Using r2SCAN calculations in the unnamed plane-wave code, one crystal at a time, we look among 8 films that contain oxygen for a work function of 5.252 eV, within 0.080 eV.

Earlier calculations give the mean nearest-neighbour distance of each candidate, as listed in the table below.

| candidate | crystal structure | film | mean nearest-neighbour distance (Å) |
|---|---|---|---|
| Ti8Ni2O5(10-11) | – | 11 Å, Ni at the surface | 2.0515 |
| HfNbO4(001) | I4_1/a | 10.4 Å | 1.9818 |
| ZrTi2N2O(110) | I4mm | 10.9 Å | 2.1033 |
| Sr2AlO4(001) | I4/mmm | 12.4 Å | 2.0922 |
| Ba2CuO3(100) | Immm | 5.6 Å | 2.1205 |
| WO2(110) | P4_2/mnm | 14.0 Å | 1.9541 |
| ZrO(10-10) | P-62m | 16.7 Å | 2.1829 |
| NaMoO2(11-20) | R-3m | 4.2 Å | 2.1066 |

For films that contain oxygen, earlier results indicate that mean nearest-neighbour distance and work function mostly run against each other. A larger mean nearest-neighbour distance tends to mean a smaller value of work function, and we let this steer the search.

1. For Ba2CuO3(100), our first candidate, the result is 2.882 eV.
2. The value lies below the target, so the next candidate should have a smaller mean nearest-neighbour distance. We take WO2(110), with 1.9541 Å, and obtain 5.283 eV.

The result meets the condition, so this is the crystal sought, found after two runs.